For 14 crystals that contain zinc, the question is which one has a longitudinal speed of sound of 4.40 km/s within 0.09 km/s. Runs use PET-OMAD-S with UPET 0.3.1, one crystal at a time.

For each candidate, the volume per atom is known from earlier calculations:

| candidate | volume per atom (Å³) |
|---|---|
| SrZnAsF (P4/nmm) | 18.65 |
| MgZnO2 (R-3m) | 9.54 |
| Zn3BeSe4 (P-43m) | 20.90 |
| NaZnF3 (cubic perovskite) | 12.74 |
| ZrZn (CsCl type) | 17.83 |
| Zn3Cu7Au2 (P321) | 12.92 |
| Zn7Se6S (Imm2) | 21.89 |
| Zn4TeSe3 (P-43m) | 23.74 |
| ZnCd3Se4 (P-43m) | 26.60 |
| Zn2Cd2TeSeS2 (Fmm2) | 24.74 |
| ZnPb2Te3 (P-3m1) | 29.48 |
| Zn2SeS (P3m1) | 20.76 |
| Mg3ZnTeSe2S (Amm2) | 25.80 |
| Zn2CdTe3 (P3m1) | 30.02 |

Within crystals that contain zinc, earlier data link a larger volume per atom with a lower longitudinal speed of sound in most cases. This guides the choice, and the rule is not applied beyond crystals that contain zinc.

ZnPb2Te3 comes first and gives 2.75 km/s. Too low: the search moves to a smaller volume per atom, choosing Zn2SeS (20.76 Å³). The result is 4.81 km/s. A straight line through the last two results puts the target at a volume per atom of about 22.50 Å³. Zn7Se6S comes nearest among those left (21.89 Å³) and gives 4.43 km/s. This crystal is the one sought, and the search ends after three runs.